I went looking among 10 crystals that contain bismuth for one with an effective hole mass of 0.28 mₑ (tolerance 0.03 mₑ), running VASP with PBEsol on one candidate after another. Earlier calculations give the band gap for each candidate, as follows:

| candidate | structure | band gap (eV) |
|---|---|---|
| LiBiTe2 | R3m | 0.62 |
| Tl2BiAsCl8 | Immm | 1.20 |
| BiF3 | ReO3 type | 2.96 |
| NbSi2BiO8 | I-4m2 | 1.02 |
| Li3Bi | Fm-3m | 0.40 |
| BiAsO4 | I4_1/a | 2.79 |
| Mn2BiSbSe4I2 | Cm | 0.34 |
| LiV4BiO12 | P-1 | 1.51 |
| Ba4BiPO | I4mm | 0.47 |
| LiHf2BiO6 | R3 | 3.05 |

I chose with one rule in mind: for crystals that contain bismuth, earlier results show the band gap and the effective hole mass mostly rise together, so a larger band gap points to a larger effective hole mass.

I began with NbSi2BiO8 and found an effective hole mass of 0.55 mₑ. That was too high. I tried LiBiTe2 next, with a band gap of 0.62 eV, which is smaller, and found 0.28 mₑ. So this is the crystal I was looking for, and I stopped after two runs.